### Tuning the in-plane stress of Ga2CuAgSe4 (I-4) by biaxial strain in the (001) plane

This search looks for the biaxial strain in the (001) plane at which the in-plane stress of Ga2CuAgSe4 (I-4) hits -0.59 GPa to within 0.10 GPa, using PBE as implemented in VASP 6.6.1. The setup allows runs at -2, -1, +1 and +2 % and at nothing in between.

Starting point: +2 %, which gives 1.18 GPa. The current result is too high. It helps to recall that more stretching needs more tensile stress. Following that, we moved to +1 %, with a result of 0.61 GPa. The linear estimate from the two latest results is about -1.1 %. At -1 %, the nearest available setting, the result is -0.65 GPa. This is close enough to the target of -0.59 GPa, and the search stops after three runs.